How the share of Si replaced by Sn is chosen to give SiC (zinc blende) a wanted mean nearest-neighbour distance

In this example, the share of Si replaced by Sn is sought at which the mean nearest-neighbour distance of SiC (zinc blende) reaches 2.210 Å, within 0.020 Å. The question is answered by calculations with PET-OMat-S in UPET. It should be kept in mind that runs are possible at 0, 25, 50, 75 and 100 % and at no other settings.

At 75 %, the first run gives 2.034 Å. This value is too low. From a single run it cannot be told in which direction to go, so a second run is made at 25 %. It gives 1.951 Å. The last step was in the wrong direction. For this reason the next calculation is made at 100 %, on the other side, and 2.201 Å is found. The required accuracy has been reached, and the search is finished with three runs.